## Crystals of three elements: screening by bulk modulus

10 crystals of three elements. Looking for a bulk modulus of 136.56 GPa (within 4.00 GPa). One calculation per candidate, PET-OMAD-S in UPET.

The table lists the volume per atom for each candidate. These values come from earlier calculations.

| candidate | volume per atom (Å³) |
|---|---|
| MgGeN2 (P3m1) | 11.99 |
| AlIn6Sb7 (I-4m2) | 33.77 |
| Cu3AgI4 (P-43m) | 28.13 |
| K2AuP (Cmcm) | 27.21 |
| TiAl2B6 (R-3m) | 8.44 |
| Cd6SeS5 (P-3m1) | 20.15 |
| Al2InSb3 (Imm2) | 30.78 |
| AlGa2As3 (Cc) | 22.80 |
| Zn3BeS4 (P3m1) | 17.98 |
| SrCuO2 (P4/mmm) | 12.93 |

Among crystals of three elements, earlier results link a larger volume per atom to a lower bulk modulus in most cases. The choice follows this. Started with Cu3AgI4. Got 43.53 GPa. Too low a result points to a smaller volume per atom, and SrCuO2, at 12.93 Å³, is calculated next, yielding 119.48 GPa. From the last two results, a straight line points to a volume per atom of about 9.51 Å³. Ran TiAl2B6 (8.44 Å³): 218.85 GPa. Linear estimate: volume per atom near 12.16 Å³. Nearest remaining candidate is MgGeN2, at 11.99 Å³. Got 136.16 GPa. This crystal is the one we wanted. Search done after four runs.